The task is to find the share of Sr replaced by La that brings the volume per atom of Sr (fcc) to 37.79 Å³, within 0.90 Å³. Each run is a calculation with PBEsol in VASP. The choice of setting is limited. A run can be made at 0, 25, 50, 75 and 100 % only.

The first run, at 100 %, gives 33.83 Å³.
The value from the first run is too low. That run used the outermost setting, so nothing lies further in that direction. We therefore turn to 50 %, and obtain 41.28 Å³.
The last two runs define a straight line. It meets the target at roughly 73 %. The closest setting available is 75 %, with a result of 37.17 Å³.
The result is close enough to 37.79 Å³. The search is complete after three runs.